Question: at what pressure is the mean nearest-neighbour distance of TaNbAl6 (C2/m) equal to 2.647 Å, within 0.004 Å? Method: LDA calculations with SIESTA 5.4.2. The choice is limited to 0, 2, 4 and 8 GPa, the only settings at which runs can be made.

We start at 0 GPa and get 2.679 Å.

The value is too high. Since pressure usually brings the atoms closer together, the next setting to try is 2 GPa, which gives 2.667 Å.

From the last two runs, a linear estimate puts the target at about 5.3 GPa. At 4 GPa, the nearest available setting, the result is 2.656 Å.

Closer, but not there yet, so the next run goes on to 8 GPa: 2.635 Å.

Neither 4 GPa nor 8 GPa lands within the tolerance, although their results lie on either side of 2.647 Å. Of the two, 4 GPa comes closest, with 2.656 Å. Linear interpolation suggests the target would be met at about 5.7 GPa.